The aim is to find which of 9 crystals of space group P4/mmm that contain chlorine has a Debye temperature of 151.48 K, to within 4.00 K. The Debye temperature is calculated for one candidate at a time with PBEsol in Quantum ESPRESSO. Known values of mean atomic mass for the candidates are as follows.

```
candidate   mean atomic mass (u)
Rb2BrCl                     71.6
K2HCl                       28.7
K2ICl                       60.1
SrCaPCl                     48.5
Rb2ClF                      56.3
Li2ICl                      44.1
Na2ICl                      52.1
BaSrCl4                     61.1
BaNa4S2Cl2                  40.5
```

Among crystals of space group P4/mmm that contain chlorine, a higher mean atomic mass has mostly gone with a lower Debye temperature in earlier results. The search uses this to pick the next candidate.

First, K2HCl is calculated: 269.24 K.

The value is above the target. The next candidate has a higher mean atomic mass: Na2ICl, at 52.1 u, which gives 203.97 K.

Drawing a straight line through the two latest results gives a mean atomic mass of about 70.9 u. Rb2BrCl, with 71.6 u, is the nearest of those remaining and gives 153.41 K.

That matches the target of 151.48 K, and the search stops after three runs.